The task is to find the number of layers at which the band gap of InCuTe2 (P-4m2) reaches 1.099 eV, within 0.040 eV. We answer it with HSE06 calculations in VASP 6.6.1. All structures had been relaxed with PBE+D3(BJ) before the properties were calculated with a different method. Calculations are available only at 1, 2, 3 and 5 layers, so the answer has to be chosen from among these settings.

We begin at 2 layers and obtain 1.281 eV.

That lies above the target. To learn which way to move, we add a run at 3 layers, which gives 1.079 eV. This meets the target of 1.099 eV within the tolerance, which ends the search.